# Which of the films with (110) faces has the wanted ionisation energy

This search goes through 9 films with (110) faces to find one whose ionisation energy is 5.4 eV, within 0.1 eV. Candidates are run one at a time with LDA in GPAW. All structures were first relaxed with PBE and then used as they were. For each candidate, the band gap is already available from earlier calculations. The values are as follows.

| candidate | crystal structure | film | band gap (eV) |
|---|---|---|---|
| InAs(110) | – | 11 Å, As at the surface | 0.52 |
| LiAgF2(110) | Pmn2_1 | 8.5 Å | 1.64 |
| Na2Te(110) | antifluorite | 12.9 Å | 1.81 |
| In5Sb2As3(110) | – | 11 Å, Sb at the surface | 0.29 |
| GeSn(110) | zinc blende | 11.0 Å, H-capped | 0.20 |
| AlP(110) | zinc blende | 7.8 Å | 1.37 |
| Hg3TeSe2(110) | – | 7 Å, Se at the surface | 0.48 |
| Al2B5N7(110) | – | 9 Å, Al at the surface | 0.24 |
| YSc2InN4(110) | – | 10 Å, In at the surface | 0.37 |

The search is guided by a trend seen in earlier results for films with (110) faces. Those with a larger band gap mostly also have a higher ionisation energy.

The first candidate is Hg3TeSe2(110), and its ionisation energy comes out as 5.6 eV. The target lies below this result, so the search continues with In5Sb2As3(110), which has a smaller band gap of 0.29 eV. It yields 4.6 eV. A straight line through the last two results puts the target at a band gap of about 0.44 eV. Of the candidates left, YSc2InN4(110) comes nearest (0.37 eV), and it gives 4.6 eV. At this point the search has run out of useful candidates. Based on what we have computed and on the rule we followed, the wanted crystal should have its band gap somewhere between 0.37 eV and 0.48 eV. None of the remaining candidates does. The closest we came was Hg3TeSe2(110), with 5.6 eV.